This search looks among 12 crystals of space group R3 that contain oxygen for a band gap of 0.5 eV, within 0.1 eV, calculating one candidate at a time with r2SCAN in GPAW. Relaxation of the structures had been done with PBEsol in advance.

The mean atomic mass of each candidate is already known and is listed below.

| candidate | mean atomic mass (u) |
|---|---|
| Li2TiMoO6 | 25.37 |
| MgZnSi2O6 | 24.18 |
| Li2ZrMoO6 | 29.70 |
| VIr3O6 | 72.36 |
| Lu2InSbO6 | 68.25 |
| Li2BiSbO6 | 44.06 |
| AlGa2InO6 | 37.72 |
| ScGa2InO6 | 39.52 |
| Sc2GaInO6 | 37.04 |
| HfZn2SnO6 | 52.40 |
| Nb2SnO6 | 44.50 |
| Y2Al3GaIn2O12 | 37.51 |

Earlier results for crystals of space group R3 that contain oxygen show that those with a higher mean atomic mass mostly have a smaller band gap, and this guides the choice.

Sc2GaInO6 is the first candidate. Its band gap is 3.9 eV. Since the result is too high, VIr3O6 is chosen for its higher mean atomic mass (72.36 u). It gives 0.5 eV. That value lies within the tolerance, and the search among crystals ends here after two runs.